Finding the pressure that gives NaInTe2 (I4/mcm) a chosen band gap

At which pressure does the band gap of NaInTe2 (I4/mcm) reach 0.552 eV, within 0.005 eV? Calculations with PBEsol+D3(BJ) in SIESTA answer this. These calculations start from structures that had been relaxed with r2SCAN, not with the method used for the values themselves. Calculations are available only at the following settings: 0, 0.5, 1 and 2 GPa.

We start at 0.5 GPa and obtain 0.616 eV. The result is too high, but one run says nothing about the direction. A second run at 0 GPa gives 0.644 eV. A straight line through the last two runs reaches the target at about 1.64 GPa. The nearest available setting is 2 GPa, which gives 0.553 eV. With this, the target of 0.552 eV is met within the tolerance, and the search is complete.